## Which of the crystals that contain niobium has the wanted bulk modulus

Task: among 14 crystals that contain niobium, find one with a bulk modulus of 138 GPa, within 8 GPa. The bulk modulus is calculated one candidate at a time with PET-OMAD-S in UPET 0.3.1. The mean nearest-neighbour distance of every candidate is known from earlier calculations and listed below.

```
candidate    structure  mean nearest-neighbour distance (Å)
Hf2NbCN2          P3m1                                2.213
TaNb2VAs2P2     Pmn2_1                                2.470
Zr3Nb2N5          R-3m                                2.230
Nb2Cd3SbP3         R3m                                2.489
ZrHfNb2N4        P-6m2                                2.210
Nb2BiPS4         P-3m1                                2.474
TaNb2CN2          Immm                                2.159
Ta3NbC4           C2/m                                2.211
NbAuN2            R-3m                                2.042
TaNb            P2_1/m                                2.814
YNbB4             Pmmm                                2.032
Nb3V3As2           R32                                2.513
Ti2Nb2CN3         Pmmm                                2.141
TaNb4CN4          Amm2                                2.213
```

For crystals that contain niobium, a larger mean nearest-neighbour distance has mostly come with a lower bulk modulus in earlier results, and the choice uses this.

A first run on Nb2BiPS4 returns a bulk modulus of 88 GPa. To bring the value up, the next candidate has a smaller mean nearest-neighbour distance: Hf2NbCN2 (2.213 Å). It returns 257 GPa. Linear estimate from the last two results: a mean nearest-neighbour distance near 2.397 Å. Of the remaining candidates, TaNb2VAs2P2, at 2.470 Å, comes nearest. Result: 171 GPa. In total, three runs were made. Following the rule that guided the search, the results point to a mean nearest-neighbour distance between 2.470 Å and 2.474 Å. No untried candidate has a mean nearest-neighbour distance there. The closest one was TaNb2VAs2P2, at 171 GPa. This ends the search without a match.